Matching a wanted elastic constant C44 within crystals of space group I4/mmm

To find which of 11 crystals of space group I4/mmm reaches an elastic constant C44 of 43.51 GPa (within 5.00 GPa), I ran PBE in VASP on one candidate after another. For each candidate, the mean nearest-neighbour distance is known from earlier calculations and is shown below.

```
candidate,mean nearest-neighbour distance (Å)
Zr3CN2,2.303
HfTi2CN2,2.130
Au,2.927
YSc2InN4,2.327
NaLi2F3,2.011
Pd2Si,2.483
Sn4PbSe5,3.014
TiW2,2.727
HfTi2C3,2.155
Sc3In2N5,2.253
Ba2PbO4,2.305
```

Among crystals of space group I4/mmm, a larger mean nearest-neighbour distance has mostly gone with a lower elastic constant C44 in earlier results. I relied on that when picking candidates.

For Sn4PbSe5, my first candidate, the elastic constant C44 is 17.07 GPa.

To bring the value up, TiW2 is chosen for its smaller mean nearest-neighbour distance (2.727 Å). Result: 45.60 GPa.

That matches 43.51 GPa, so this is the crystal I was after, found in two runs.